We have been determining, by calculation with MACE-MPA-0 in MACE, which biaxial strain in the (110) plane gives FeCoMo4B4 (P4/m) an in-plane stress of 10.31 GPa to within 1.00 GPa. Only the settings -2, -1, +1 and +2 % were available for runs, and no values between them have been computed.

Our starting point was -1 %, where the calculation gave -6.03 GPa.

Since more stretching needs more tensile stress, and the value found so far was too low, the search shifted to +2 %, where the result was 10.30 GPa. Since this is within the tolerance, the search was complete.